# Crystals of three elements: identification of a crystal with a specified mean nearest-neighbour distance

One candidate at a time, r2SCAN+rVV10 calculations in VASP are used to find which of 9 crystals of three elements reaches a mean nearest-neighbour distance of 2.166 Å, to within 0.030 Å.

For every candidate the mean atomic mass is known beforehand. It is given below.

| candidate | structure | mean atomic mass (u) |
|---|---|---|
| Sn2TeSe | P2_1/m | 111.00 |
| AlBAs2 | P-6m2 | 46.91 |
| HfSnS4 | P-3m1 | 70.91 |
| TiTaS4 | P-3m1 | 59.51 |
| AlClO | Pmmn | 26.14 |
| VCrO3 | R3c | 30.19 |
| Lu2Al3Fe | R-3m | 81.12 |
| Na2ClF | P4/mmm | 25.11 |
| ZrMo5N6 | C2/m | 54.58 |

Earlier results for crystals of three elements show that those with a higher mean atomic mass mostly have a larger mean nearest-neighbour distance. This trend, which holds for crystals of three elements, was used to guide the choice.

Starting with AlClO, a mean nearest-neighbour distance of 2.002 Å is obtained. This is too low, so a crystal with a higher mean atomic mass is taken next: AlBAs2, with 46.91 u. It gives 2.179 Å. This result meets the target of 2.166 Å, so the crystal sought has been found, after two runs.